**Finding the biaxial strain in the (0001) plane that gives TiCr3Mo4N8 (P3m1) a chosen mean nearest-neighbour distance**

The aim is to find the biaxial strain in the (0001) plane at which TiCr3Mo4N8 (P3m1) has a mean nearest-neighbour distance of 2.0797 Å, to within 0.0010 Å. Each trial setting is calculated with MACE-MPA-0 using MACE 0.3.16. Runs are available at -4.5, -3, -1.5 and 0 % and at no other settings.

The search opens with a run at 0 %, which gives 2.1072 Å.

The value obtained so far is too high. Since stretching a crystal usually moves its atoms apart, the next run uses -3 %, which gives 2.0893 Å.

Fitting a straight line through the last two runs, we expect the target near -4.6 %. The closest setting available is -4.5 %, and there the result is 2.0800 Å.

With 2.0800 Å at -4.5 %, the target is met, and the search ends after three runs.